## A crystal with the wanted defect formation energy among mercury vacancies

Question: which of 10 mercury vacancies reaches a defect formation energy of 1.979 eV, to within 0.050 eV? Candidates are run one after another with PBEsol in Quantum ESPRESSO 7.5. The maximum shift of a host atom of every candidate is already known from earlier calculations:

```
candidate    crystal structure                                                                               defect  max. shift of a host atom (Å)
CdHgS2                   P-4m2                                                         Hg vacancy, cell of 31 atoms                          0.174
CdHg3Se4                 P-42m  Hg vacancy (site 2 of 2), −0.5% biaxial strain in the (001) plane, cell of 31 atoms                          0.276
Cd3Hg3Se4S2               P3m1                                           Hg vacancy (site 1 of 3), cell of 35 atoms                          0.275
MgCdHgTe3                 Imm2                                                         Hg vacancy, cell of 29 atoms                          0.366
Zn2CdHg3Te6               P3m1                                           Hg vacancy (site 1 of 3), cell of 35 atoms                          0.357
Hg6Te5Se                  P3m1                                           Hg vacancy (site 2 of 6), cell of 35 atoms                          0.318
Cd2HgTe3                 I-4m2                                                         Hg vacancy, cell of 29 atoms                          0.318
HgPbS2                     R3m                                                         Hg vacancy, cell of 27 atoms                          1.043
TiHg4GeSe8                  C2                                           Hg vacancy (site 2 of 3), cell of 27 atoms                          1.358
Cd2HgS3                  I-4m2                  Hg vacancy, +1% biaxial strain in the (001) plane, cell of 29 atoms                          0.162
```

For mercury vacancies, earlier results point to a rule: a larger maximum shift of a host atom usually means a lower defect formation energy. That guides the choice of candidates. Starting with the Hg vacancy in Cd2HgS3, we get 2.909 eV. The result is above the target, so the next candidate should have a larger maximum shift of a host atom. The Hg vacancy in HgPbS2, with 1.043 Å, comes out at 2.007 eV. That matches the target of 1.979 eV, so the search ends here.